For ZrTiS4 (Cmmm), the share of S replaced by Se giving a density of 5.0 g/cm³ within 0.1 g/cm³ is located with MACE-MPA-0 calculations in MACE. Computations were restricted to 0, 25, 50, 75 and 100 %.

At 50 %, the first run yields 4.4 g/cm³.

The result is below the target. To find the direction, a second run is made at 25 %, which gives 3.9 g/cm³.

A linear estimate from the last two runs puts the target at about 80 %. The nearest setting available is 75 %, which gives 4.7 g/cm³.

A straight line through the last two runs reaches the target at about 94 %. The nearest available setting, 100 %, gives 5.0 g/cm³.

This meets the target within tolerance, which ends the search.